We search 12 crystals of space group P4/mmm for a Debye temperature of 175 K, within 20 K. Candidates are calculated one by one with PET-MAD-S 1.6 in UPET 0.3.1.

Each candidate's volume per atom, taken from earlier calculations:

| candidate | volume per atom (Å³) |
|---|---|
| MgZn3Sb2S | 23.79 |
| Y2Sc5AlN8 | 11.90 |
| Zr2TiZn | 19.57 |
| AlIr2W | 14.24 |
| TiTaRu2 | 15.26 |
| Y2Sc5GaN8 | 12.04 |
| ThY | 32.09 |
| Y2Sc5InN8 | 12.39 |
| HfWO4 | 10.30 |
| ZnSnTe2 | 27.90 |
| Na2ClF | 17.85 |
| Pt5SnPb | 18.16 |

Among crystals of space group P4/mmm, those with a larger volume per atom mostly have a lower Debye temperature, according to earlier results. The search follows this. TiTaRu2 is tried first. Its Debye temperature is 344 K. This lies above the target. We move to a larger volume per atom and pick Zr2TiZn (19.57 Å³). It gives 250 K. Assuming a straight line through the last two results, the target lies at a volume per atom of about 23.01 Å³. We pick MgZn3Sb2S, whose volume per atom of 23.79 Å³ is closest, and get 238 K. The value is too high. Next comes ZnSnTe2, whose volume per atom is larger, at 27.90 Å³. It gives 223 K. The result exceeds the target, so a larger volume per atom is needed. ThY has 32.09 Å³ and gives 170 K. The target was 175 K, and this crystal meets it. We stop after five runs.